**Picking out one of the crystals that contain gallium by its band gap**

Here 11 crystals that contain gallium are screened for a band gap of 1.770 eV, with a tolerance of 0.050 eV, by calculating one candidate after the other with HSE03 in VASP. The geometries used here come from an earlier relaxation with r2SCAN. Each candidate comes with a known mean atomic mass, listed here.

```
candidate,structure,mean atomic mass (u)
Al3Ga2InSb6,P1,88.8
NaGaSe2,R-3m,62.7
Al3Ga2As4P,Imm2,55.1
Al3Ga2Sb4As,Imm2,78.2
GaInO3,Pnma,46.5
Al4GaAsP4,R3m,37.6
AlGa2InP4,Cm,50.6
GaInSe3,P6_3/mmc,84.3
Al3GaSb2As2,Pm,68.0
AlGa2As3,P3m1,65.2
Y2GaIn3N6,Cm,56.3
```

The choice of candidates is guided by earlier results for crystals that contain gallium, in which a higher mean atomic mass has mostly gone together with a smaller band gap.

The first candidate is GaInSe3, and its band gap comes out at 0.000 eV. That is too low, so the next candidate should have a mean atomic mass that is lower: AlGa2InP4, with 50.6 u. It gives 1.791 eV. This is the one we were after, which ends the search after two runs.